Using the chgnet package at the CHGNet 0.3.0 level, I search for the pressure that brings the change in volume per atom of Pd4S5F3 (Imm2) to -11.8 %, with a tolerance of 0.4 %. I could only run calculations at 3, 6, 9 and 12 GPa, so the answer is restricted to these settings.

My first run, at 6 GPa, gives -14.8 %. The value lies below the target. With only one point I cannot tell the direction, so I try 3 GPa next and obtain -11.8 %. The result agrees with -11.8 % within the tolerance, which concluded the search. In total I made two runs.